Calculations (rev-vdW-DF2, VASP) are used to find at which biaxial strain in the (0001) plane the density of VMoSe4 (P-6m2) equals 6.518 g/cm³, to within 0.020 g/cm³. Runs are possible only at the following settings: -2.25, -1.5, -0.75 and 0 %.

The search begins at 0 %, which gives 6.322 g/cm³. Result so far: too low. It is known that stretching a crystal usually lowers its density. Accordingly, -1.5 % was run next and gave 6.476 g/cm³. A straight line through the last two runs reaches the target at about -1.91 %. The nearest available setting, -2.25 %, gives 6.551 g/cm³. No setting meets the tolerance. The target of 6.518 g/cm³ lies between the results for -2.25 % and -1.5 %, which are neighbouring settings, but neither result is close enough. The closest is -2.25 %, with 6.551 g/cm³. A straight line between the two results reaches the target at about -1.92 %.